Here we search among crystals. There are 12 crystals that contain calcium to choose from. We want a band gap of 3.51 eV (within 0.20 eV). Each calculation uses VASP with B3LYP and covers one candidate. Before these calculations, each structure was relaxed with PBE.

Below is the known mean atomic mass of each candidate.

```
candidate          structure  mean atomic mass (u)
CaLiAlF6               P-31c                 20.89
CaZrAl2O6                R32                 28.13
Ca2ZrHfS6                 R3                 54.22
Ca3SnO                 Pm-3m                 50.99
Ca9GeSn2O3             P-3m1                 47.92
KCaCO3F                P-6m2                 22.60
SrCaSn2O6              Fm-3m                 46.11
CaSnO3      cubic perovskite                 41.36
BaCaZr2O6             P4/mmm                 45.59
Ca3GeO                 Pm-3m                 41.77
CaTiO3      cubic perovskite                 27.19
CaSn2PbO6               Pmm2                 58.07
```

For crystals that contain calcium, past results show a trend. When the mean atomic mass is higher, the band gap is mostly smaller. We let this guide the search.

The first candidate is Ca3GeO. Its band gap comes out at 0.95 eV. With the result below the target, the search moved to CaTiO3, whose mean atomic mass is lower at 27.19 u, and obtained 3.61 eV. That is our crystal. In total we made two runs.